Among 11 films with (11-20) faces that contain copper, we search for one with a work function of 4.644 eV within 0.050 eV. Candidates are computed one by one using PBEsol in GPAW.

The table below lists the mean nearest-neighbour distance of each candidate, known from earlier calculations.

| candidate | crystal structure | film | mean nearest-neighbour distance (Å) |
|---|---|---|---|
| CoCu(11-20) | R-3m | 7.4 Å | 2.3779 |
| AlCuAg(11-20) | P3m1 | 5.6 Å | 2.4985 |
| CoCu2(11-20) | CdI2 type | 3.7 Å | 2.3774 |
| Al2CuSiN4(11-20) | P-6m2 | 7.9 Å | 1.8185 |
| Cu2Ag(11-20) | P-3m1 | 4.0 Å | 2.4964 |
| Al3NiCu(11-20) | P3m1 | 6.1 Å | 2.4146 |
| Al4CuRu(11-20) | R-3m | 4.1 Å | 2.4404 |
| TiCu(11-20) | WC type | 4.0 Å | 2.5704 |
| CrCuSe2(11-20) | R3m | 7.4 Å | 2.3678 |
| Li4AlCu2Ag(11-20) | R-3m | 4.2 Å | 2.5161 |
| Al3CoCu(11-20) | P3m1 | 6.1 Å | 2.4072 |

Earlier results for films with (11-20) faces that contain copper indicate that those with a larger mean nearest-neighbour distance mostly have a smaller work function, which is used to guide the search.

First in line is Al3CoCu(11-20), with a work function of 4.729 eV.

A larger mean nearest-neighbour distance is needed, and Al4CuRu(11-20) (2.4404 Å) is calculated next, returning 4.402 eV.

Next is Al3NiCu(11-20), whose mean nearest-neighbour distance of 2.4146 Å is smaller. Its result is 4.651 eV.

Matching the target of 4.644 eV, this crystal is the one sought, found after three runs.